### Finding the share of Sc replaced by Y at which ScB2 (P6/mmm) reaches a target density

Calculations with PBEsol in Quantum ESPRESSO 7.5 are used to find the share of Sc replaced by Y at which the density of ScB2 (P6/mmm) equals 3.8 g/cm³ to within 0.1 g/cm³. Within this work, runs are possible at 0, 25, 50, 75 and 100 % and at no other settings.

Starting at 25 %, the calculation gives 4.1 g/cm³.

This is too high, and a single run does not show which way to go, so a second run is made at 0 %. It gives 3.8 g/cm³.

Since this result is close enough to the target of 3.8 g/cm³, the search ends.